# Search among crystals of space group Cmmm for a crystal with a set formation energy

The question addressed is which of 11 crystals of space group Cmmm has a formation energy of -0.6804 eV/atom, within 0.0300 eV/atom. The formation energy is calculated one candidate at a time with AM05 in VASP 6.6.1. Values of mean nearest-neighbour distance from earlier calculations are given below for each candidate.

\begin{tabular}{lr}
\hline
candidate & mean nearest-neighbour distance (Å) \\
\hline
Al6CoRh2Ru3 & 2.539 \\
Al6Co2RhRu3 & 2.514 \\
TaCo2Mo & 2.620 \\
NbCo2Mo & 2.619 \\
Co2WMo & 2.601 \\
Li7Ge2 & 2.601 \\
AlCo2Mo & 2.529 \\
Li7Pb2 & 2.804 \\
MgIn2 & 3.025 \\
Hf3TiB4 & 2.325 \\
Li7Sn2 & 2.743 \\
\hline
\end{tabular}

The selection is guided by a trend seen in earlier results for crystals of space group Cmmm: where the mean nearest-neighbour distance is larger, the formation energy is mostly higher as well. A first calculation was made for Co2WMo, giving 0.0037 eV/atom. That is too high, so the next candidate should have a smaller mean nearest-neighbour distance: Al6Co2RhRu3, with a mean nearest-neighbour distance of 2.514 Å. It gives -0.6922 eV/atom. Since this crystal meets the target, it is taken as the result of the search, which required two runs.